Among 15 crystals that contain tungsten, a mean nearest-neighbour distance of 2.82 Å (tolerance 0.03 Å) is sought. Each candidate is calculated in turn with PET-MAD-S 1.6 using UPET 0.3.1.

Known values of mean atomic mass for the candidates:

```
candidate     structure  mean atomic mass (u)
VWCS                R3m                    70
AlW3Mo2N6            Cm                    71
W2MoN3             P3m1                    84
WMo3               Pmma                   118
Ba2ZnWSe6         Fm-3m                   100
TaWMoN3            P3m1                    84
W2GeSn3              Cm                   133
ZrWB4             P-6m2                    53
AlInCu2W4O16         C2                    53
WB2              P6/mmm                    68
Nb3WO8             P2/m                    49
AlRuWC            P-6m2                    81
Ga5W2            P4/mbm                   102
WGe2SnO8           Cmm2                    48
NbW           CsCl type                   138
```

For crystals that contain tungsten, previous results link a higher mean atomic mass to a larger mean nearest-neighbour distance in most cases, which informs the next choice.

Starting with AlInCu2W4O16 gives a mean nearest-neighbour distance of 1.88 Å. To bring the value up, W2GeSn3 is taken next, with a higher mean atomic mass of 133 u. It gives 2.77 Å. A linear estimate from the last two results gives a mean atomic mass of about 137 u. The closest remaining candidate is NbW (138 u), which yields 2.81 Å. This is the crystal sought, and the search ends.